Using SevenNet-l3i5 in SevenNet, we calculate the Debye temperature of 9 crystals that contain silicon one by one until a value of 310.5 K, within 10.0 K, is found. The mean nearest-neighbour distance of each candidate is known from earlier calculations and is listed below.

```
candidate	structure	mean nearest-neighbour distance (Å)
SiGe2Sn3N8	C2	1.8611
Pt4Si5Ge3	P-43m	2.5155
Ni3Pd3Si2Ge	P-6	2.4012
PdPtSi	Pm	2.4495
ScInSiGeO7	C2	1.7737
Si3Ge11Sn2	Pm	2.4828
Si2Sn3C	I-4m2	2.4398
CoW3Si6Ge2	C2/m	2.5770
HfTiSiC	R3m	2.3154
```

For crystals that contain silicon, earlier results indicate that the Debye temperature is mostly lower where the mean nearest-neighbour distance is larger. This trend guides the search.

The first candidate is Si3Ge11Sn2, with a calculated Debye temperature of 269.9 K. Being below the target, the result calls for a smaller mean nearest-neighbour distance. The next candidate, Ni3Pd3Si2Ge at 2.4012 Å, gives 316.4 K. The search is thus complete after two runs, with this crystal as the result.